Problem: for Si8GeSn3 (Cm), which share of Sn replaced by Pb brings the lattice parameter c to 9.79 Å within 0.01 Å? Each trial is a PBEsol calculation in VASP. The search is restricted to 0, 33.3, 66.7 and 100 %, since no other settings can be run.

A first run at 100 % yields 9.85 Å. Too high already at the end setting: this leaves only the settings on one side. Trying 33.3 % next gives 9.73 Å. The last two runs, joined by a straight line, meet the target at about 67 %. At 66.7 %, the nearest setting, the result is 9.79 Å. This matches 9.79 Å within the tolerance, which ends the search.